# Searching crystals that contain silicon for a target effective electron mass

The aim is to find, among 11 crystals that contain silicon, one whose effective electron mass is 0.425 mₑ to within 0.020 mₑ. Each candidate is calculated in turn with r2SCAN, using the unnamed plane-wave code. Earlier calculations give the band gap of each candidate, listed below.

```
candidate    structure  band gap (eV)
Si4SnC5            R3m           1.42
SiGeSnPbO8        Imm2           1.21
Al3Si5N9O         Pbcm           1.88
SiSn2PbO8         Cmmm           0.88
Si4GeC             P-1           0.68
Hf2SiGeO8         Cmmm           2.24
MgZn3SiSnO8        R3m           2.30
TiSiGeSnO8        Imm2           2.33
Si4GeC3O16          C2           6.24
K2SiF6           Fm-3m           8.60
Si3GeO8           C2/m           4.90
```

For crystals that contain silicon, earlier calculations suggest that the band gap and the effective electron mass tend to rise together: a larger band gap mostly means a larger effective electron mass. That guides which candidate to try. The first candidate is Al3Si5N9O, and its effective electron mass comes out as 0.354 mₑ. Too low a value calls for a larger band gap. The candidate TiSiGeSnO8, with 2.33 eV, is calculated next and gives 1.635 mₑ. The result is too high, so the next band gap should be smaller. Hf2SiGeO8 has 2.24 eV. It gives 0.438 mₑ. That fits the target of 0.425 mₑ, so this crystal is the answer.